## Search over share of V replaced by Mo for a target mean nearest-neighbour distance of V2C (CdI2 type)

Runs with PET-OMat-S in UPET were carried out on V2C (CdI2 type) to find the share of V replaced by Mo that gives a mean nearest-neighbour distance of 2.099 Å, within 0.005 Å. Runs are possible at 0, 25, 50, 87.5 and 100 % and at no other settings.

A first run was made at 87.5 %, giving 2.087 Å. The result is too low. Since one run does not show which way to go, a second run was made at 25 %, giving 2.043 Å. Since the last step moved away from the target, a run on the other side, at 100 %, was made and gave 2.113 Å. Between the neighbouring settings 87.5 % and 100 %, the results pass the target of 2.099 Å, yet neither is within the tolerance. It is estimated by linear interpolation that the target is reached at about 93 %. The closest value obtained is 2.087 Å, with 87.5 %.